The effective electron mass of FeAsS (P2_1/c) as a function of biaxial strain in the (100) plane

At which biaxial strain in the (100) plane does the effective electron mass of FeAsS (P2_1/c) come to 2.860 mₑ, within 0.020 mₑ? I answered this with PBE calculations in VASP. All structures come from an earlier relaxation with PBEsol, and I used them as they were. The available settings are -2, -1, 0 and +1 %. No runs are possible between or beyond these values.

I began with a run at 0 % and got 2.669 mₑ. The value is too low, and one run alone does not show the direction. A second run at -2 % gave 2.387 mₑ. Following a straight line through the last two runs leads to about +1.4 %. The nearest available setting, +1 %, gave 2.872 mₑ. Since this lies within the tolerance, no further runs were needed. The search took three runs in total.